## Biaxial strain in the (110) plane needed for a target strain normal to the plane in Ge3Pb (P-4m2)

At which biaxial strain in the (110) plane does the strain normal to the plane of Ge3Pb (P-4m2) reach -1.0 %, within 0.1 %? Calculations with PBEsol in Quantum ESPRESSO answer this. The data set covers -1, -0.5, +0.5 and +1 % and no other settings.

Run 1 is at +0.5 %. The result is -0.5 %.
The last value was too high. It is known that a crystal that is stretched in a plane usually gets thinner across it. The next run therefore uses +1 %, and the result is -1.0 %.
The target is met within the tolerance. The search ends after two runs.